Which of 16 crystals that contain bromine has a band gap of 0.92 eV, within 0.20 eV? The band gap is calculated with rev-vdW-DF2 in CP2K, one candidate at a time.

Previous calculations provide the formation energy of each candidate. They are listed in the table below.

```json
[
  {"candidate": "Cs2PdI2Br4", "structure": "I4/mmm", "formation energy (eV/atom)": -1.2977},
  {"candidate": "WAsBr", "structure": "P-6m2", "formation energy (eV/atom)": 0.1809},
  {"candidate": "ZrPtAs2Br2", "structure": "Pm", "formation energy (eV/atom)": -0.7357},
  {"candidate": "CsSnBr3", "structure": "Pnma", "formation energy (eV/atom)": -1.5529},
  {"candidate": "ScNbBr2N2", "structure": "P-6m2", "formation energy (eV/atom)": -0.9615},
  {"candidate": "Cs4Sn4BrCl11", "structure": "Pm", "formation energy (eV/atom)": -1.6479},
  {"candidate": "Bi2Se2IBr", "structure": "Pmn2_1", "formation energy (eV/atom)": -0.6138},
  {"candidate": "K2PdBr4", "structure": "P4/mmm", "formation energy (eV/atom)": -1.3891},
  {"candidate": "ZrPtSb2Br2", "structure": "Pm", "formation energy (eV/atom)": -0.6242},
  {"candidate": "SrCaBrCl3", "structure": "R3m", "formation energy (eV/atom)": -2.5730},
  {"candidate": "SrCaBr3Cl", "structure": "R3m", "formation energy (eV/atom)": -2.4146},
  {"candidate": "Cs2Sn2Br5Cl", "structure": "Pmc2_1", "formation energy (eV/atom)": -1.5663},
  {"candidate": "CsNaPdI2Br4", "structure": "I-4m2", "formation energy (eV/atom)": -1.1277},
  {"candidate": "CsRbPdBr5Cl", "structure": "Imm2", "formation energy (eV/atom)": -1.3186},
  {"candidate": "WSbBr", "structure": "P-6m2", "formation energy (eV/atom)": 0.3604},
  {"candidate": "Rb2Ca2BrCl5", "structure": "Cmmm", "formation energy (eV/atom)": -2.4180}
]
```

To choose among the candidates, we use what earlier results for crystals that contain bromine show: a higher formation energy mostly comes with a smaller band gap. The first calculation, for Cs4Sn4BrCl11, gives a band gap of 2.68 eV. That is too high, so the next candidate has a higher formation energy: ScNbBr2N2, with -0.9615 eV/atom. It gives 0.00 eV. A straight line through the last two results puts the target at a formation energy of about -1.1971 eV/atom. Of the candidates left, CsNaPdI2Br4 comes nearest (-1.1277 eV/atom), and it gives 0.00 eV. Because this is too low, we try Cs2Sn2Br5Cl, which has a lower formation energy (-1.5663 eV/atom), and obtain 2.47 eV. Joining the last two results by a straight line, the target falls at a formation energy of roughly -1.2911 eV/atom. Among those left, Cs2PdI2Br4 with -1.2977 eV/atom is nearest, and its result is 0.15 eV. A linear estimate through the last two results gives a formation energy of about -1.3868 eV/atom. Next is K2PdBr4, with -1.3891 eV/atom, the closest among the remaining candidates. The result is 0.90 eV. This is close enough to 0.92 eV, so this crystal is the answer to the search.